Question: at which pressure does the minimum direct gap of ZrSiO4 (I4_1/amd) reach 5.333 eV, within 0.030 eV? Calculations with WC in SIESTA answer it. Before these calculations, the crystal structures had been relaxed with PBEsol. The only available settings are 0, 5, 10 and 20 GPa.

The search starts at 0 GPa, which gives 4.827 eV.
The opening run took the outermost setting and fell short of the target. This leaves a single direction open. Moving to 5 GPa gives 4.978 eV.
The linear estimate from the last two runs is about 16.8 GPa, so the next run is at 20 GPa, the nearest setting: 5.351 eV.
This is within tolerance of the target, so the search ends.